Among 14 crystals of space group P4mm that contain indium, we look for a density of states near the Fermi level of 0.37 states/eV per atom within 0.02 states/eV per atom. Candidates are run one after another with PBEsol in VASP. Below, each candidate is listed with its volume per atom from earlier calculations.

```
candidate    volume per atom (Å³)
GaInSbP                    23.755
In3Ag3Bi2N2                20.552
In3Au3P2N2                 18.714
ZnInCdPt                   17.644
InAuSeS                    20.634
ZnInCdPd                   17.519
CrInCuRu                   14.721
ZnInCdNi                   16.375
ZnAlIn                     19.841
MgZrInRu                   18.751
InAuSeO                    18.041
In2Fe2SeC                  17.314
InCoCu2                    13.179
CaIn2Si2                   27.142
```

For crystals of space group P4mm that contain indium, earlier results mostly pair a larger volume per atom with a lower density of states near the Fermi level. Candidates are picked with this in mind.

We start with In2Fe2SeC, which gives 0.52 states/eV per atom.

With the result too high, we turn to ZnAlIn, which has a larger volume per atom (19.841 Å³). Result: 0.36 states/eV per atom.

Here the search ends, since this is the crystal that was looked for.